**Searching crystals that contain nitrogen for a wanted Fermi velocity**

Question: which of 9 crystals that contain nitrogen reaches a Fermi velocity of 3.312 ×10⁵ m/s, to within 0.200 ×10⁵ m/s? Candidates are run one after another with PBE in Quantum ESPRESSO.

Earlier calculations give the mean nearest-neighbour distance of each candidate, listed below.

<table>
<tr><th>candidate</th><th>mean nearest-neighbour distance (Å)</th></tr>
<tr><td>ZrN (rock salt)</td><td>2.30</td></tr>
<tr><td>NbMoCN (P4/mmm)</td><td>2.18</td></tr>
<tr><td>Zr2CN (P4/mmm)</td><td>2.32</td></tr>
<tr><td>AlInAsN (Pmm2)</td><td>2.15</td></tr>
<tr><td>NiSnN2 (P3m1)</td><td>2.02</td></tr>
<tr><td>RuMoN2 (P-3m1)</td><td>2.16</td></tr>
<tr><td>TiAlN2 (R3m)</td><td>1.94</td></tr>
<tr><td>NbVCN (P4/mmm)</td><td>2.14</td></tr>
<tr><td>ZrWN2 (P-3m1)</td><td>2.23</td></tr>
</table>

Since earlier results for crystals that contain nitrogen show a larger mean nearest-neighbour distance mostly going with a higher Fermi velocity, the search follows that pattern when choosing candidates.

A first calculation for Zr2CN gives a Fermi velocity of 7.911 ×10⁵ m/s. Too high. We move to a smaller mean nearest-neighbour distance and try NbVCN (2.14 Å), which gives 5.080 ×10⁵ m/s. A straight line through the last two results puts the target at a mean nearest-neighbour distance of about 2.03 Å. Of the crystals left, NiSnN2 comes nearest (2.02 Å) and gives 2.996 ×10⁵ m/s. After three runs, the search ends without a match. Going by the results so far and the rule behind the search, the crystal we want should have a mean nearest-neighbour distance between 2.02 Å and 2.14 Å, but none of the untried candidates falls in that range. The nearest result was NiSnN2's, at 2.996 ×10⁵ m/s.